The aim of this part of the work was to locate the thickness of a film with (110) faces for which the density of states near the Fermi level of ScAl (CsCl type) equals 0.527 states/eV per atom within a tolerance of 0.020 states/eV per atom. The calculations were carried out with PBEsol in GPAW. Since runs are possible only at 7.1, 11.8, 16.6 and 21.3 Å, the answer is restricted to these values.

The first calculation, at 7.1 Å, gives 1.039 states/eV per atom. With the first run at the edge of the range giving too high a value, the search could continue in one direction only, and the run at 16.6 Å then gave 0.559 states/eV per atom. The direction of the last step was correct, but its size was insufficient. A run further along, at 21.3 Å, gives 0.514 states/eV per atom. This is close enough to the target of 0.527 states/eV per atom to fall within the tolerance, which ended the search.